## Target density of states near the Fermi level among crystals of space group Pmm2 that contain molybdenum

Goal: a density of states near the Fermi level of 0.55 states/eV per atom, within 0.02 states/eV per atom, among 12 crystals of space group Pmm2 that contain molybdenum. One candidate per run, calculated with LDA in VASP.

Each candidate's volume per atom, as obtained in earlier calculations, is given here.

\begin{tabular}{lr}
\hline
candidate & volume per atom (Å³) \\
\hline
CuPtMo2 & 13.996 \\
TiAgIrMo & 14.851 \\
ZrTi2MoSi4 & 14.997 \\
Nb3AlCuMo3 & 15.296 \\
AgIrWMo & 14.876 \\
PtRhMo2 & 14.353 \\
NbMoSiC & 13.154 \\
TiMoSi2 & 14.054 \\
Nb3Al2Mo3 & 15.623 \\
NbAgIrMo & 15.293 \\
WMoSiN & 12.470 \\
La2ScMo & 22.948 \\
\hline
\end{tabular}

For crystals of space group Pmm2 that contain molybdenum, the density of states near the Fermi level is mostly higher where the volume per atom is larger, according to earlier results. The next candidate is chosen on this basis.

ZrTi2MoSi4 comes first and gives 0.65 states/eV per atom. The result lies above the target, so the search moves to a smaller volume per atom. TiMoSi2, at 14.054 Å³, gives 0.46 states/eV per atom. Linear estimate: volume per atom of about 14.501 Å³. Nearest remaining candidate: PtRhMo2 (14.353 Å³), giving 0.56 states/eV per atom. This crystal is the one sought, and the search ends.